Calculations with PET-OMat-S+D3(BJ) in UPET 0.3.1 are used to find the pressure at which B2PN (P-6m2) has a lattice parameter c of 6.6854 Å. A deviation of up to 0.0300 Å is accepted. The search is limited to the settings 0, 1, 2 and 4 GPa, since runs are possible there and nowhere else.

The first run, at 0 GPa, gives 7.0128 Å. So far the result is too high. It is known that pressure usually shortens the lattice parameters. This points to 1 GPa as the next setting, which gives 6.7908 Å. The change was in the right direction but too small. Continuing to 2 GPa gives 6.6921 Å. This result is close enough to the target, so no further run is needed.